Tuning the minimum direct gap of CO2 (Pbcn) by pressure

Search for the pressure that brings the minimum direct gap of CO2 (Pbcn) to 9.80 eV, within 0.02 eV. The values are calculated with r2SCAN0 in VASP. A relaxation with HSE06+D3 preceded these calculations. The set of possible settings is fixed. It consists of 0, 1.5, 3, 4.5 and 6 GPa.

The first run is at 4.5 GPa. It gives 9.72 eV. A second run is needed to find the direction, since the value is too low. At 6 GPa it gives 9.80 eV. This lies within the tolerance. The search ends.